Which of 9 crystals that contain oxygen has a longitudinal speed of sound of 8.3 km/s within 0.1 km/s? Longitudinal speed of sound is calculated one candidate at a time with MACE-MPA-0 in MACE. Each candidate with its mean atomic mass, known beforehand:

```
candidate  structure  mean atomic mass (u)
SrCaSn2O6      Fm-3m                    46
Cs2NaCuO2       C2/m                    64
Ca2LaTaO6       C2/m                    50
FeNiO2        P4/mmm                    37
ZrTiNb2O8         Pm                    38
Zn4CuO5         Imm2                    41
ScNbO4          P2/c                    34
K2TaVO6       P4/mmm                    41
ZrSi2SnO8         Pm                    33
```

Earlier results for crystals that contain oxygen show that a higher mean atomic mass mostly goes with a lower longitudinal speed of sound. This guides the choice of candidates.

Cs2NaCuO2 first. Its longitudinal speed of sound comes out as 2.5 km/s. Since the target is undershot, the next candidate is ScNbO4, whose mean atomic mass is lower at 34 u, and it returns 7.2 km/s. Since the result falls short, the next pick has a lower mean atomic mass: ZrSi2SnO8 at 33 u, yielding 8.3 km/s. Close enough to 8.3 km/s, so this is the crystal sought.